### Searching films that contain titanium for a chosen density of states near the Fermi level

Among 8 films that contain titanium, one was sought with a density of states near the Fermi level of 1.2 states/eV per atom, within 0.1 states/eV per atom. The PBE calculations, run in the unnamed code, took one candidate at a time.

The mean nearest-neighbour distance of the candidates had been calculated before, and the values appear in the table below.

```
candidate           crystal structure                     film  mean nearest-neighbour distance (Å)
Ti3Ag2PdGe3(10-10)                  –  12 Å, Pd at the surface                               2.5652
Ti2SiGe(010)                     C2/m                    7.3 Å                               2.6341
Ti3SeS2(10-10)                      –   8 Å, Se at the surface                               2.4261
TiV4Si3(101)                   I4/mcm                    8.5 Å                               2.4594
TiTaC2(11-20)                    R-3m                    4.7 Å                               2.1439
TiRe2Mo(110)                  Heusler                    6.6 Å                               2.6414
Ti6CN5(001)                      Cmmm                    6.4 Å                               2.0718
TiV3O8(001)                      Immm                    9.8 Å                               1.8692
```

Earlier results for films that contain titanium showed that those with a larger mean nearest-neighbour distance mostly had a higher density of states near the Fermi level, and this guided the choice.

The first candidate was TiTaC2(11-20), with a density of states near the Fermi level of 0.5 states/eV per atom.

Since the value was below the target, TiRe2Mo(110) was tried next, with a larger mean nearest-neighbour distance of 2.6414 Å. The result was 1.1 states/eV per atom.

With that result, the search had found its crystal after two runs.